Suppose we need a crystal with a mean nearest-neighbour distance of 2.294 Å, within 0.020 Å, and we have 8 crystals of three elements to choose from. The mean nearest-neighbour distance is calculated with SevenNet-l3i5 in SevenNet 0.13.0, one candidate at a time. The following table lists the candidates together with their mean atomic mass, which is already known.

| candidate | mean atomic mass (u) |
|---|---|
| Ta2AsP (Imm2) | 116.9 |
| ZrTa3C4 (R-3m) | 85.3 |
| ZrWN (P4/nmm) | 96.4 |
| MgSnO3 (C2/m) | 38.2 |
| CdPbF4 (P4/mmm) | 65.9 |
| BaMnCu2 (P4/mmm) | 79.8 |
| Si3Ge11Sn2 (Pm) | 70.0 |
| La3InN (Pm-3m) | 109.1 |

A helpful pattern comes from earlier results for crystals of three elements: when the mean atomic mass is higher, the mean nearest-neighbour distance is mostly larger too. We use this to decide where to look.

The first candidate is Ta2AsP, and the calculation gives a mean nearest-neighbour distance of 2.572 Å. Since the result is too high, the next candidate should have a lower mean atomic mass. ZrTa3C4, at 85.3 u, gives 2.252 Å. Estimate by straight line: mean atomic mass ≈ 89.4 u. Next ZrWN (96.4 u): 2.291 Å. Since this result falls within the tolerance, we have found the crystal that matches 2.294 Å, after three runs.